The question was at which biaxial strain in the (111) plane the in-plane stress of Al3In (Cu3Au type) reached -0.669 GPa, within 0.100 GPa. We answered it with PBE calculations in SIESTA 5.4.2. Runs were possible only at -1.5, -0.75, +0.75 and +1.5 %.

First we tried +1.5 %. That gave 0.790 GPa.

More stretching needs more tensile stress. The value so far was too high, so this fixed the side to search. We ran -0.75 % and obtained -0.632 GPa.

That fell within the tolerance. No further run was needed.